Adjusting biaxial strain in the (001) plane to set the minimum direct gap of Si2GeSn3N8 (C2)

Target: a minimum direct gap of 1.241 eV (tolerance 0.005 eV) for Si2GeSn3N8 (C2), adjusted through the biaxial strain in the (001) plane. Method: PBEsol, GPAW 26.7.0. Within this data set, the setting takes the values -1.5, -0.75, 0, +0.75 and +1.5 % only.

At 0 %, the first calculation yields 1.214 eV. As the value is below the target and its dependence on the setting is not yet known, a further run was made at +0.75 %, yielding 1.177 eV. The last two results, connected by a straight line, meet the target at about −0.55 %. At −0.75 %, the closest available setting, the result is 1.240 eV. With this result inside the tolerance, the search is complete. It required three runs.